Adjusting the birefringence of Cs2SrV4O12 (P4/mmm) by varying the pressure

Which pressure brings the birefringence of Cs2SrV4O12 (P4/mmm) to -0.027, within 0.001, was established by successive PBEsol calculations with Quantum ESPRESSO. Only the settings 0, 1.5, 3 and 6 GPa can be examined, as the runs are restricted to these values.

The search begins at 6 GPa, where the value is -0.015. With the first run placed at one end of the range of settings and its result too high, the remaining candidates all lay on one side, and the following run, at 3 GPa, gave -0.027. This is close enough to the target of -0.027, and the search ended after two runs.